### Strain along [100] under uniaxial stress needed for a chosen Fermi velocity in Ti2SiGe (Pmmm)

For Ti2SiGe (Pmmm), we look for the strain along [100] under uniaxial stress that brings the Fermi velocity to 3.88 ×10⁵ m/s, to within 0.01 ×10⁵ m/s, using PBEsol calculations in GPAW. For this, the options are -0.8, 0, +0.8 and +1.6 %, with nothing outside that list.

We start at 0 %, which gives 3.83 ×10⁵ m/s. That is below the target, and a single run does not show which way to move, so a second run is made at +1.6 %. It gives 3.97 ×10⁵ m/s. Drawing a straight line through the last two results puts the target near +0.57 %. We run the nearest available setting, +0.8 %, and get 3.88 ×10⁵ m/s. Close enough to 3.88 ×10⁵ m/s, so no further runs are needed.